The volume per atom of NbN (NiAs type) depends on the biaxial strain in the (11-20) plane. Which biaxial strain in the (11-20) plane gives 10.28 Å³, within 0.02 Å³? PBE calculations in VASP 6.6.1 are used to find out. Runs are available only at -3, -2, -1 and 0 %.

Starting at 0 % gives 10.71 Å³.

The value so far is too high. Since stretching a crystal usually gives it more volume, the next setting is -2 %. It gives 10.43 Å³.

A linear estimate from the last two runs puts the target at about -3.1 %. The next run is at -3 %, the nearest setting. Result: 10.29 Å³.

That is close enough to 10.28 Å³. Search done after three runs.